The question here is which of 10 films that contain bismuth has an ionisation energy of 5.002 eV, within 0.070 eV. The ionisation energy is calculated for one candidate at a time with HSE06 in VASP 6.6.1. These calculations start from structures relaxed in a preceding step with PBEsol.

The following table gives the band gap of the candidates, taken from calculations made earlier.

| candidate | crystal structure | film | band gap (eV) |
|---|---|---|---|
| NaBiS2(11-20) | – | 8 Å, Bi at the surface | 2.498 |
| La2Zn2BiSbO2(100) | – | 8 Å, Bi at the surface | 0.874 |
| BaLiBi(11-20) | P-6m2 | 12.1 Å | 0.445 |
| Na2LiBi(10-10) | – | 9 Å, Li at the surface | 0.325 |
| In4BiSbP2(11-20) | – | 9 Å, Bi at the surface | 1.471 |
| Al2BiAs(11-20) | P3m1 | 8.5 Å | 1.503 |
| Ga2BiSb(110) | – | 9 Å, Bi at the surface | 0.925 |
| Tl2BiSbSe4(010) | C2/m | 10.5 Å | 0.203 |
| BiSb(11-20) | R3m | 8.9 Å | 0.338 |
| KMg3Tl2Bi3(100) | – | 7 Å, Tl at the surface | 0.613 |

Earlier results for films that contain bismuth indicate that a larger band gap mostly goes with a higher ionisation energy, and the workflow uses this to choose among the candidates. For BiSb(11-20), the first crystal calculated, the ionisation energy is 4.537 eV. Since the result lies below the target, a crystal with a larger band gap is taken next: Ga2BiSb(110), at 0.925 eV, which gives 4.362 eV. Against the rule of thumb, the result for Ga2BiSb(110) lies further from the target than before, so the band gap does not account for everything. The search proceeds. With the last result too low, Al2BiAs(11-20) is chosen next for its larger band gap of 1.503 eV. Its calculation gives 5.020 eV. Since the result lies within the tolerance around the target of 5.002 eV, this crystal is the one sought, and the search is complete.